What pressure gives SrTiO3 (cubic perovskite) a change in volume per atom of −7.63 %, within 0.30 %? PBE calculations in Quantum ESPRESSO provide the answer. Calculations are available only at 4, 8, 12 and 16 GPa.

Starting at 12 GPa, the value is −5.98 %. A second run is needed to find the direction, as the value is too high. At 8 GPa it gives −4.19 %. A linear estimate from the last two runs puts the target near 15.7 GPa. The closest available setting is 16 GPa, which gives −7.61 %. This is within the tolerance, so the search ends after three runs.